Calculations with PBE0 in PySCF were made to find at which pressure the minimum direct gap of SiGe (zinc blende) would come to 3.177 eV, with a tolerance of 0.010 eV. The crystal structures had been relaxed beforehand with PBEsol. Only the settings 0, 0.5, 1, 1.5 and 2 GPa were open to calculation.

The first run, at 0 GPa, gave 3.078 eV. A value that was too low came from the first run, which had used the outermost setting. This left settings on a single side, and the run with 1 GPa that came next gave 3.214 eV. By a linear estimate through the last two points, the target lay at about 0.73 GPa. At 0.5 GPa, the nearest setting that could be used, the result was 3.147 eV. The search ended without success. Between the neighbouring settings 0.5 GPa and 1 GPa the result crossed the target of 3.177 eV, but both values lay outside the tolerance. The nearer of the two was 0.5 GPa, at 3.147 eV, and a straight line between them gave about 0.72 GPa for the target.